Which of the 12 crystals that contain yttrium has a volume per atom of 10.33 Å³? A result within 0.60 Å³ is accepted, and the volume per atom is obtained for each candidate separately from PBE+D3(BJ) calculations in VASP 6.6.1.

For all candidates, the mean atomic mass is known in advance. The values are as follows.

\begin{tabular}{lrr}
\hline
candidate & structure & mean atomic mass (u) \\
\hline
Y4TeSeO4 & C2/m & 63 \\
YTaSe2S4 & Pm & 70 \\
LaYGeI2 & P2/m & 111 \\
YInTe2Cl2 & Pc & 88 \\
YTaSe5S & Pm & 87 \\
YTaBr3Cl5 & P1 & 69 \\
YCuS2 & Pnma & 54 \\
YTe3 & Cmcm & 118 \\
YAl3B4N8 & Pmm2 & 20 \\
YTaSe6 & Pm & 93 \\
NaYI2F2 & R3m & 67 \\
YBiS2O & P4/nmm & 76 \\
\hline
\end{tabular}

Earlier results for crystals that contain yttrium show that those with a higher mean atomic mass mostly have a larger volume per atom. This is used to guide the choice of the next candidate. A first calculation is made for YTaSe6, giving 22.81 Å³. This is too high, so a crystal with a lower mean atomic mass is taken next: YCuS2, whose mean atomic mass is 54 u. It gives 19.60 Å³. As the result is too high, YAl3B4N8 is taken next, its mean atomic mass of 20 u being lower. The calculation gives 10.55 Å³. This crystal is therefore the one sought, and the search is ended.